Which of 12 crystals of space group Pmn2_1 has a transverse speed of sound of 3.94 km/s, within 0.09 km/s? Candidates are calculated one by one with MACE-MPA-0 in MACE.

Earlier calculations give the mean nearest-neighbour distance of each candidate:

| candidate | mean nearest-neighbour distance (Å) |
|---|---|
| OsAsP | 2.36 |
| V2CoRuSi2 | 2.38 |
| HfNb2MnP2 | 2.51 |
| VMnP2 | 2.34 |
| NiPdSi2 | 2.36 |
| GaInSb2 | 2.73 |
| HfNiGe2 | 2.48 |
| HfNbO4 | 1.97 |
| Ca2SeSO6 | 1.79 |
| GaAlSb2 | 2.68 |
| TiSiO4 | 1.84 |
| NiCuAgSn | 2.68 |

Earlier results for crystals of space group Pmn2_1 show that a larger mean nearest-neighbour distance mostly goes with a lower transverse speed of sound. This guides the choice.

A first run on V2CoRuSi2 returns a transverse speed of sound of 3.27 km/s. Below target, so VMnP2 is chosen for its smaller mean nearest-neighbour distance of 2.34 Å. It yields 3.95 km/s. The search ends here, after two runs. This crystal is the one sought.